The task is to find one of 12 crystals that contain antimony whose mean nearest-neighbour distance is 2.8702 Å, within 0.0200 Å. The mean nearest-neighbour distance is obtained from calculations with PBE+D3(BJ) in GPAW 26.7.0, made for a single candidate at a time.

For guidance we have the mean atomic mass of each candidate, which is known in advance and given in the following table.

```
candidate           mean atomic mass (u)
TaBi2SbI2 (P-6m2)                    162
NaSbTeSe (Pmn2_1)                     88
Bi2Sb2Te3S3 (R3m)                    114
FeSbS4 (P-6m2)                        51
NbBi2SbI2 (P-6m2)                    148
Bi2Sb2Te3S3 (C2/m)                   114
Ga2SbAs (P-4m2)                       84
Bi3SbS4Br4 (Pm)                      100
AlInSbAs (P3m1)                       85
In2Sb2Te3Se3 (Cm)                    109
K2Na3CuSb2 (R3m)                      57
BiSbSe2I2 (P2_1/m)                   124
```

For crystals that contain antimony, earlier results suggest a simple guide: a higher mean atomic mass usually comes with a larger mean nearest-neighbour distance. The choice of candidates follows this rule. We begin with FeSbS4, for which the calculation gives 2.4766 Å. This is too low, so a crystal with a higher mean atomic mass comes next: Bi2Sb2Te3S3 (C2/m), whose mean atomic mass is 114 u. It gives 2.8279 Å. A linear estimate through the last two points gives a mean atomic mass of about 122 u for the target. The remaining candidate closest to this is BiSbSe2I2, with 124 u, and the calculation gives 2.8658 Å. That agrees with 2.8702 Å within the tolerance, so this crystal is the one we were looking for.